# A search over crystals that contain cadmium for a given bulk modulus

Among 9 crystals that contain cadmium, I looked for one with a bulk modulus of 100.74 GPa to within 2.00 GPa. The calculations were done with r2SCAN in the unnamed code, one candidate at a time.

Here is the formation energy of each candidate, as known from earlier calculations:

| candidate | formation energy (eV/atom) |
|---|---|
| Mg2CdHg3O6 (C2/m) | -1.40 |
| Zn2CdSb2P4 (P-42m) | 0.17 |
| BeCd5Se3S3 (P3m1) | -0.78 |
| V2Cd2O7 (C2/m) | -2.17 |
| BeCd2Se2S (I-4m2) | -0.78 |
| Cd2SeS (P4/mmm) | -0.69 |
| Li2CdSiS4 (I-4) | -1.15 |
| Cd2AsH (P4/mmm) | 0.14 |
| Mg2ZnCdO4 (Pm) | -2.11 |

Earlier results for crystals that contain cadmium show that those with a higher formation energy mostly have a lower bulk modulus, so I used that to guide the choice. The first candidate was Cd2SeS, with a bulk modulus of 75.79 GPa. Too low, so the search moved to a lower formation energy. The next candidate, Mg2CdHg3O6 with -1.40 eV/atom, gave 101.06 GPa. Since that is close enough to 100.74 GPa, this crystal is the one the search was meant to find, and the search ends after two runs.